# Crystals of space group F-43m that contain nitrogen: screening by Young's modulus

Among 8 crystals of space group F-43m that contain nitrogen, one is sought whose Young's modulus equals 282.45 GPa to within 6.00 GPa. Candidates are calculated in turn with PBEsol, using VASP 6.6.1.

Listed below is the formation energy of each candidate, as found in earlier calculations.

```
candidate,formation energy (eV/atom)
Si5CN8,-0.7338
TiSi4GeN8,-1.0235
Hf5SiN8,-1.6031
TiSi5N8,-1.1536
HfSi4GeN8,-1.0060
Si4GePbN8,-0.6145
Hf5GeN8,-1.4931
ZrSi4GeN8,-0.9751
```

Earlier results for crystals of space group F-43m that contain nitrogen show that those with a higher formation energy mostly have a higher Young's modulus. This guides the choice of candidates. ZrSi4GeN8 is calculated first and gives 346.14 GPa. This is too high, so a crystal with a lower formation energy is taken next: TiSi5N8, whose formation energy is -1.1536 eV/atom. It gives 444.28 GPa. Against the expected tendency, TiSi5N8 lies further from the target. Evidently the formation energy does not determine the result alone. The search proceeds. Since the value is too high, Hf5SiN8 is calculated next, its formation energy (-1.6031 eV/atom) being lower. The result is 282.98 GPa. This crystal is the one sought, and the search concludes after three runs.